**Locating the strain along [11-20] under uniaxial stress that yields a desired density for SiGe11 (P3m1)**

At which strain along [11-20] under uniaxial stress does the density of SiGe11 (P3m1) reach 5.142 g/cm³, within 0.005 g/cm³? We answer this with Tersoff calculations in LAMMPS. The accessible settings are restricted to -1.5, -0.75, 0, +0.75 and +1.5 %.

The first run, at 0 %, gives 5.111 g/cm³.

-1.5 % is chosen next because the value is too low and stretching a crystal usually lowers its density. This run gives 5.157 g/cm³.

A linear estimate from the last two points places the target near -1.01 %. We run the closest setting, -0.75 %, and obtain 5.134 g/cm³.

The search ends without a matching setting. Adjacent settings -1.5 % and -0.75 % bracket the target of 5.142 g/cm³, yet both miss the tolerance. The nearer result belongs to -0.75 % (5.134 g/cm³), and interpolation gives an estimate of about -1.01 %.